Here, 17 films that contain zinc are candidates, and the task is to find one whose ionisation energy is 7.16 eV, within 0.10 eV. Ionisation energy is calculated for each in turn with HSE06@PBE in GPAW. All calculations start from structures relaxed with PBEsol.

For the candidates, earlier calculations provide the band gap listed here.

\begin{tabular}{lrrr}
\hline
candidate & crystal structure & film & band gap (eV) \\
\hline
ZnCdSeS(11-20) & P3m1 & 6.0 Å & 3.0 \\
ZnSe(10-10) & – & 14 Å, Se at the surface & 2.7 \\
Zn3HgS4(11-20) & P3m1 & 7.7 Å & 2.9 \\
MgZnO2(11-20) & P3m1 & 8.2 Å & 3.9 \\
MgZnCdO3(010) & Cm & 10.0 Å & 2.9 \\
ZnSe2(110) & Pa-3 & 6.6 Å & 1.6 \\
BaZnAsF(100) & P4/nmm & 4.2 Å & 1.7 \\
Zn2TeS(11-20) & R3m & 8.1 Å & 2.8 \\
SrZnCdAs2(11-20) & P3m1 & 8.6 Å & 1.2 \\
SrZnNF(100) & P4/nmm & 3.7 Å & 2.0 \\
Zn5Si5Te2C5S3(11-20) & – & 8 Å, Te at the surface & 1.5 \\
Zn2AsI(11-20) & P3m1 & 4.2 Å & 3.5 \\
Zn2TeSe(11-20) & R3m & 4.1 Å & 3.3 \\
ZnP2(001) & P4\_12\_12 & 13.8 Å & 2.2 \\
Zn3Te2S(10-10) & – & 11 Å, S at the surface & 2.3 \\
ZnGeN2(010) & P2\_1/c & 6.4 Å & 2.9 \\
MgZn3O4(010) & Cm & 6.5 Å & 3.6 \\
\hline
\end{tabular}

Among films that contain zinc, a larger band gap has mostly gone with a higher ionisation energy in earlier results. The search uses this as a guide.

For the first candidate, ZnGeN2(010), the result is 6.76 eV. Too low. Next comes ZnCdSeS(11-20), whose band gap is larger at 3.0 eV, and it gives 6.55 eV. ZnCdSeS(11-20) moved the result away from the target. Band gap is evidently not the only factor, and the search continues. Zn2AsI(11-20) follows, as its band gap of 3.5 eV is larger and the last result was too low. The result is 6.21 eV. Contrary to the rule of thumb, the value for Zn2AsI(11-20) is further from the target, so more than band gap matters. The search proceeds. Since the result is too low, MgZnO2(11-20) is chosen for its larger band gap (3.9 eV). It gives 7.21 eV. This is within the tolerance of the target, so this crystal is the one sought.